# Li2CuCl3 (P-3m1): pressure needed for a given density

Target: density of 3.661 g/cm³ for Li2CuCl3 (P-3m1), within 0.020 g/cm³. Setting to vary: pressure. Calculations with PBEsol in Quantum ESPRESSO. Settings are limited to 0, 3, 6 and 9 GPa. Other values cannot be run.

Run 1, at 0 GPa, gives 3.176 g/cm³. So far the value is too low. We know that pressure raises the density. That points to 3 GPa, which gives 3.369 g/cm³. Closer, still short. Further to 6 GPa. Result: 3.515 g/cm³. A line through the last two points hits the target near 9.0 GPa. Closest option is 9 GPa. Got 3.664 g/cm³. That is within the tolerance. We stop here.